We need the biaxial strain in the (001) plane that brings the strain normal to the plane of InCuSe2 (I-42d) to -0.993 %, within 0.100 %. Runs are made with PBEsol in VASP 6.6.1. Results can be obtained only for -1, -0.5, +0.5 and +1 %.

Run 1 at -0.5 % gives 0.662 %. It is known that a crystal that is stretched in a plane usually gets thinner across it. The value is too high, so +1 % is the next setting. It gives -1.354 %.

A linear estimate puts the target near +0.73 %. The run at +0.5 %, the nearest available, gives -0.683 %. The search ends without a match. +0.5 % and +1 % are neighbours, and their results bracket -0.993 %. Both miss the tolerance. The closest is +0.5 % at -0.683 %. Linear interpolation puts the target near +0.73 %.